Strain along [0001] under uniaxial stress as a means of setting the mean nearest-neighbour distance of TaSiC2 (P3m1)

We determine the strain along [0001] under uniaxial stress at which the mean nearest-neighbour distance of TaSiC2 (P3m1) reaches 1.941 Å to within 0.001 Å, using SevenNet-l3i5 calculations performed with SevenNet 0.13.0. In the present work, only the settings -3.6, -2.4, -1.2 and 0 % were accessible to calculation.

The search starts at −1.2 % and returns 1.946 Å.
The value obtained so far is too high. Since stretching a crystal usually moves its atoms apart, the next run used −2.4 %, which gave 1.941 Å.
This falls within the tolerance, and the search is accordingly concluded.